The task: find the pressure that gives ZrHfO4 (R-3m) a change in volume per atom of -1.731 %, within 0.090 %. We use AM05 in SIESTA 5.4.2. The available runs use 1.5, 3, 4.5 and 6 GPa, and nothing lies in between.

Starting at 3 GPa, we find -1.161 %.

The value is too high, but one run cannot tell us the direction. So we try 4.5 GPa and obtain -1.740 %. This meets the target of -1.731 % within the tolerance, after two runs in total.